Which biaxial strain in the (001) plane brings the volume per atom of ScInSiGeO7 (P1) to 12.739 Å³, within 0.030 Å³? SevenNet-0 calculations in SevenNet give the answer. Settings are limited to -2.4, -1.2, 0, +1.2 and +2.4 %.

A first run at +1.2 % yields 12.805 Å³. The current result is too high. This points to 0 %, because stretching a crystal usually gives it more volume, and the run at 0 % gives 12.653 Å³. Between the neighbouring settings 0 % and +1.2 % the result crosses the target 12.739 Å³, yet both miss the tolerance. +1.2 % is the closest, at 12.805 Å³, and a straight line between the two results meets the target at roughly +0.7 %.